The aim was to find the pressure at which the lattice parameter c of MgSnO2 (P4mm) came to 11.7106 Å, within 0.0600 Å. The runs used PBEsol+D3 in SIESTA 5.4.2. Only a fixed set of settings was available for the simulations: 0, 2, 4 and 6 GPa.

At 0 GPa, the starting point, the result was 12.5881 Å. The value so far was too high. Since pressure usually shortens the lattice parameters, the next run used 4 GPa, which gave 11.7350 Å. The value was within the tolerance of the target, which ended the search after two runs.